## Finding the pressure at which SrFe2As2 (I4/mmm) reaches a target lattice parameter c

The task is set for SrFe2As2 (I4/mmm). At which pressure does its lattice parameter c come to 10.52 Å, within 0.05 Å? Calculations with PBEsol in VASP are used to answer this. The runs are limited to 0, 2.5, 5 and 10 GPa.

The search is started at 0 GPa. The result is 11.27 Å.

5 GPa is chosen next. The reason is that the current value is too high and pressure usually shortens the lattice parameters. The run at 5 GPa gives 10.54 Å. The target of 10.52 Å is therefore reached within the tolerance. The search stops here.